**Pressure required for a chosen density in WO3 (P6/mmm)**

At what pressure does the density of WO3 (P6/mmm) reach 6.63 g/cm³, within 0.03 g/cm³? We answer this with PBEsol calculations in Quantum ESPRESSO 7.5. Calculations can only be run at the following settings: 0, 5, 10, 15 and 20 GPa.

Starting at 0 GPa, we obtain 6.46 g/cm³. The value so far is too low. Since pressure raises the density, the next run uses 10 GPa, which gives 6.79 g/cm³. The last two points, joined by a straight line, meet the target at about 5.2 GPa. We used 5 GPa, the nearest setting, which gives 6.62 g/cm³. That falls within the tolerance, which ends the search after three runs.